The aim here is to find the pressure for which ZnGaTlO4 (R3m) has an effective hole mass of 0.689 mₑ, within 0.004 mₑ, using PBEsol calculations in Quantum ESPRESSO. Runs are limited to 0, 1.5, 3 and 4.5 GPa, and no intermediate settings are available.

Starting at 3 GPa, we obtain 0.662 mₑ. This is too low, and a single run does not show which way to go, so a second run is made at 0 GPa. It gives 0.606 mₑ. Drawing a straight line through the two most recent points gives about 4.4 GPa for the target. The closest setting we can use is 4.5 GPa, and it yields 0.691 mₑ. This lies within the tolerance, and the search is complete after three runs in total.